## Finding the strain along [010] under uniaxial stress that gives CoIr2RuSi8 (P2/m) a wanted uniaxial stress

At which strain along [010] under uniaxial stress does the uniaxial stress of CoIr2RuSi8 (P2/m) reach 1.7 GPa, within 0.2 GPa? This is answered with PET-OMAD-S calculations in UPET 0.3.1. Only the following settings can be run: -3, -1.5, +1.5 and +3 %.

The first run, at -3 %, gives -1.5 GPa. Current value: too low. Because more stretching needs more tensile stress, the search moves toward -1.5 %. Result: -1.0 GPa. The direction was right but the step too small. A run at +1.5 % gives 1.6 GPa. That is close enough to the target 1.7 GPa, and the search ends after three runs.

The table below lists all runs described above, in the order in which they were made.

```
strain (%)  uniaxial stress (GPa)
-3                           -1.5
-1.5                         -1.0
1.5                           1.6
```